## A search among crystals of four elements for a chosen elastic constant C33

We search 12 crystals of four elements for a crystal whose elastic constant C33 is 92.2 GPa to within 10.0 GPa. Each candidate is calculated separately with PET-OMat-S, using UPET 0.3.1.

The mean nearest-neighbour distance of each candidate is known from earlier calculations and is listed in the table below.

```
candidate           mean nearest-neighbour distance (Å)
AlGaIn6N8 (P3m1)                                 2.0281
AlGa6Sb3As4 (R3m)                                2.5429
Si3Ge3SnC (R3m)                                  2.1900
MgCdAsCl (P3m1)                                  2.5731
GaIn4Sb3As2 (R3m)                                2.7305
Co6NiPdSi8 (R3)                                  2.3271
Al2GaBN4 (I-42m)                                 1.7349
CrCd2FePt2 (R3m)                                 2.6873
NiPd2PtSi2 (P-4m2)                               2.4331
Ti2Fe4GeC (R-3m)                                 2.2731
ZrTiCrC (P-6m2)                                  2.3484
Hf2NiRuSi2 (R-3m)                                2.5186
```

For crystals of four elements, earlier results suggest that the elastic constant C33 is mostly lower where the mean nearest-neighbour distance is larger. We use this as a guide.

The search begins with Ti2Fe4GeC, for which the elastic constant C33 is 360.2 GPa. The result lies above the target, so we pick CrCd2FePt2, whose mean nearest-neighbour distance of 2.6873 Å is larger. Its result is 89.6 GPa. That is within the tolerance, so the search ends with this crystal.